Finding a crystal with a wanted shear modulus among crystals that contain tin

Using r2SCAN+D3(BJ)-ATM in the unnamed plane-wave code, we will calculate the shear modulus of 10 crystals that contain tin one by one until we find one at 141.2 GPa, allowing a deviation of 5.0 GPa. Earlier calculations give the volume per atom of each candidate, listed in the table below.

```
candidate   structure  volume per atom (Å³)
SiSn        rock salt                  21.8
SnSeS            P3m1                  24.9
Mg3ZnSn2O8       R-3m                  11.2
SiSn        NiAs type                  22.2
SiSn         wurtzite                  26.9
Mg2SnO4        spinel                  11.2
Si3SnO8          Immm                   8.8
SnO            P4/nmm                  17.4
HfSiGeSnO8       Imm2                  10.4
SiGeSn2O8        Imm2                  10.3
```

Earlier results for crystals that contain tin show that those with a larger volume per atom mostly have a lower shear modulus. We can use this to guide the choice.

The first candidate is Si3SnO8, and its shear modulus comes out as 163.4 GPa. That is too high, so next is a crystal with a larger volume per atom: Mg3ZnSn2O8, at 11.2 Å³. It gives 67.6 GPa. From the last two results, a linear estimate points to a volume per atom of roughly 9.4 Å³. We try SiGeSn2O8, whose volume per atom of 10.3 Å³ is nearest, and obtain 109.8 GPa. After three runs, it is time to take stock. The rule behind the search, together with the results we have, places the wanted volume per atom between 8.8 Å³ and 10.3 Å³. No candidate that is still untried lies in that range. Of everything computed, Si3SnO8 came nearest, at 163.4 GPa.